For AlNi (CsCl type) I look for the shear strain between [110] and [001] that brings the mean nearest-neighbour distance to 2.4801 Å within 0.0030 Å. The runs are PBEsol calculations done in the unnamed code. For this question I am restricted to runs at 0, +1.5, +3 and +4.5 %.

At +1.5 % the result is 2.4608 Å. This lies too low, but from one point I cannot tell which way the setting should move. A second run at +3 % gives 2.4433 Å. A straight line through the last two runs reaches the target at about -0.2 %. The nearest setting available is 0 %, which gives 2.4783 Å. This meets the target of 2.4801 Å within the tolerance, so no further run is needed.